Calculations with PBE in CP2K are used to identify the biaxial strain in the (0001) plane that brings the Fermi velocity of YTe (WC type) to 2.68 ×10⁵ m/s, within 0.01 ×10⁵ m/s. Results can be obtained at 0, +0.75, +1.5 and +2.25 %, and at no other settings.

The first run, at 0 %, gives 2.76 ×10⁵ m/s. Because the initial run employed an extreme setting and its result exceeded the target, the search can continue in one direction only. The setting +1.5 % is taken next and yields 2.70 ×10⁵ m/s. A straight line through the last two runs reaches the target at about +2.00 %. The nearest available setting is +2.25 %, which gives 2.67 ×10⁵ m/s. The target is thereby reached within the tolerance, and the search closes after three runs.